Search over pressure for a set band gap of LiF (rock salt)

Question: at which pressure does the band gap of LiF (rock salt) reach 9.444 eV, within 0.060 eV? Calculations with PBEsol in VASP are used to find out. We can set up runs at 0, 3, 6 and 12 GPa and at no other setting.

At 0 GPa the result is 9.087 eV. First run used the outermost setting, and the value was too low. That leaves settings on one side only. Next: 3 GPa, which gives 9.427 eV. That is within the tolerance of the target, so the search stops here.